# Screening crystals with the Heusler structure that contain ruthenium by elastic constant C11

The task is to find, among 16 crystals with the Heusler structure that contain ruthenium, one with an elastic constant C11 of 204.8 GPa, to within 8.0 GPa. Each candidate needs its own PET-OMat-S calculation in UPET. The following table shows, for each candidate, the formation energy that earlier calculations report.

```
candidate,formation energy (eV/atom)
TaAlRu2,-0.7216
LiGa2Ru,-0.3352
Al2NiRu,-0.6789
AlCo2Ru,-0.1431
TaFeRu2,-0.1585
NiRuGe2,-0.0125
Al2CoRu,-0.6312
FeRu2Pb,0.3930
Ti2RuMo,-0.3822
Ni2RuGe,0.0926
Ti2AlRu,-0.4367
AlGaRu2,-0.4441
LiIn2Ru,-0.1325
AlRu2Mo,-0.3067
Ni2RuPb,0.4312
LiCd2Ru,0.0809
```

Past results for crystals with the Heusler structure that contain ruthenium guide the search. In these crystals a higher formation energy mostly means a lower elastic constant C11.

Al2NiRu comes first, with an elastic constant C11 of 251.1 GPa.

The result lies above the target. You move to a higher formation energy and pick AlGaRu2 (-0.4441 eV/atom), which yields 284.9 GPa.

With AlGaRu2, the value moves the wrong way. The formation energy does not tell the whole story, so you keep searching. Since the value exceeds the target, AlCo2Ru comes next, with a higher formation energy of -0.1431 eV/atom. It gives 205.2 GPa.

The value is close enough to 204.8 GPa, so this crystal is the answer.